This section follows a search for the biaxial strain in the (11-20) plane that brings the density of AlInAsP (R3m) to 4.17 g/cm³, with a tolerance of 0.01 g/cm³, based on PET-OMat-S runs in UPET 0.3.1. Runs are available at -0.8, 0, +0.8 and +1.6 % and at no other settings, which means the setting in question can only be one of these.

At 0 %, the first value obtained is 4.13 g/cm³.

It is known that stretching a crystal usually lowers its density. With the current value too low, this pointed the search toward −0.8 %, and the run there gave 4.17 g/cm³. The run at −0.8 %, with 4.17 g/cm³, meets the target of 4.17 g/cm³, and the search ends after two runs.